TlBiSe2 (R-3m): biaxial strain in the (0001) plane for a specified mean nearest-neighbour distance

At which biaxial strain in the (0001) plane does TlBiSe2 (R-3m) have a mean nearest-neighbour distance of 3.0265 Å, within 0.0010 Å? This is determined with PBEsol calculations in VASP 6.6.1. The answer must come from runs at -1, 0, +1 and +2 %, since these are the only settings that can be computed.

The search begins at 0 %, with a result of 3.0106 Å. The value is too low. Since stretching a crystal usually moves its atoms apart, the next run uses +2 %, which gives 3.0269 Å. The result lies within the tolerance, and no further runs are needed.